Which of 9 crystals of space group I4/mmm has a maximum atomic spin moment of 0.89 μB, within 0.10 μB? To find out, we calculate the maximum atomic spin moment with r2SCAN in the unnamed code, one candidate at a time. The atomic positions and cell shapes come from an earlier relaxation with PBE. The density of states near the Fermi level of every candidate is known from previous calculations. Here they are:

| candidate | DOS within 0.2 eV of the Fermi level (states/eV per atom) |
|---|---|
| TiAl2Ni | 0.637 |
| La2NiS4 | 0.595 |
| SmHfSi | 1.681 |
| Fe2Ni | 0.694 |
| LaMnBiAs | 1.027 |
| Co2Cu | 0.759 |
| PrPd2Sb2 | 1.004 |
| Ni2Pt | 1.196 |
| PrNi2Sb2 | 1.346 |

Among crystals of space group I4/mmm, a higher density of states near the Fermi level has mostly gone together with a larger maximum atomic spin moment in earlier results. That helps decide which candidate to try.

The first candidate is TiAl2Ni, with a maximum atomic spin moment of 1.20 μB.

That is too high, so the next pick has a lower density of states near the Fermi level: La2NiS4, at 0.595 states/eV per atom. It gives 0.89 μB.

This crystal fits the target of 0.89 μB, and the search ends here.